Calculations with PBEsol in VASP are used to find the thickness of a film with (100) faces at which the net spin moment per atom of Co2Sb (P4/nmm) is 0.88 μB, within 0.01 μB. Runs can be performed at 3.7, 5.6, 7.4 and 9.3 Å and at no other settings.

A first calculation at 5.6 Å gives 0.78 μB. As the result is too low and its dependence on the setting is not yet known, a second run follows at 7.4 Å, which yields 0.74 μB. The value moved away from the target. Reversing direction, the run at 3.7 Å gives 0.88 μB. This value meets the target of 0.88 μB within the tolerance, and no further run is needed.